### The volume per atom of SrCaTi2O6 (Amm2) as a function of biaxial strain in the (001) plane

We want to find the biaxial strain in the (001) plane at which SrCaTi2O6 (Amm2) has a volume per atom of 12.033 Å³, to within 0.020 Å³. The calculations use PET-OMat-S in UPET 0.3.1. In this set of calculations, runs are possible at -3, -2, -1 and 0 % and nowhere in between.

A first run at -3 % comes out at 11.753 Å³. The current value is too low. From physics, stretching a crystal usually gives it more volume, so the search moves on to -2 %. The result is 11.891 Å³. The last two runs, joined by a straight line, point to roughly -1.0 %. We take -1 %, the nearest option, which gives 12.036 Å³. This is within the tolerance, and no further runs are needed.